# Finding the biaxial strain in the (001) plane that gives Ga2PN (P4/mmm) a desired volume per atom

At which biaxial strain in the (001) plane does the volume per atom of Ga2PN (P4/mmm) come to 12.81 Å³, within 0.04 Å³? We settle this by calculations with HSE06 in the unnamed code. Calculations are available only at the following settings: -2.4, -1.2, 0, +1.2 and +2.4 %.

A first calculation at −1.2 % yields 13.02 Å³.
With the result too high, we can rely on a simple physical fact: stretching a crystal usually gives it more volume. The setting that this suggests next is −2.4 %, and it gives 12.81 Å³.
That is close enough to the target of 12.81 Å³, and the search stops.